The question here is at which pressure the lattice parameter a of ZrIn2S2N2 (P-6m2) reaches 3.542 Å, within 0.004 Å. We answer it with PBE calculations in Quantum ESPRESSO 7.5. Runs can be done at 0, 2, 4 and 8 GPa, but not at any setting in between or beyond.

A first calculation at 0 GPa yields 3.583 Å.

The current result is too high. Given that pressure usually shortens the lattice parameters, the setting 4 GPa is the sensible next step, and it yields 3.541 Å.

This lies within the tolerance, and we stop here after two runs.